The aim is a volume per atom of 10.04 Å³ for MnCo2 (CdI2 type), within 0.01 Å³. The strain along [1-100] under uniaxial stress required is searched for with PBEsol in GPAW. Calculations are available for -1, 0, +1 and +2 % only.

The first calculation, at 0 %, results in 10.09 Å³.

It is known that stretching a crystal usually gives it more volume. As the current value is too high, −1 % is run next and gives 10.04 Å³.

This result lies within the tolerance, so no further runs are made.